To find the pressure that brings the Young's modulus of BaO (rock salt) to 116.9 GPa (within 0.6 GPa), a series of LDA calculations was run in Quantum ESPRESSO. Runs are available only at 0, 1.5, 3 and 6 GPa.

Starting at 0 GPa yields 105.5 GPa. Too low at the extreme setting means every candidate left lies on one side of it. The next run uses 3 GPa and returns 111.9 GPa. A straight line through the last two runs reaches the target at about 5.3 GPa. The nearest available setting is 6 GPa, which gives 116.5 GPa. The result meets the target (116.9 GPa) within tolerance. Search complete.